# Setting the density of Ba3Ti2SnO9 (P4/mmm) by biaxial strain in the (100) plane

Target: a density of 6.233 g/cm³, within 0.008 g/cm³, for Ba3Ti2SnO9 (P4/mmm). Setting varied: biaxial strain in the (100) plane. Method: PBE in the unnamed code. Only the settings -1, -0.5, 0, +0.5 and +1 % can be computed.

Starting at 0 %, the value is 6.311 g/cm³. The value so far is too high. Since stretching a crystal usually lowers its density, the next run uses +0.5 %, which gives 6.270 g/cm³.

The linear estimate from the last two runs is about +0.95 %. The closest setting available is +1 %, which gives 6.229 g/cm³. With 6.229 g/cm³ at +1 %, the target is met after three runs.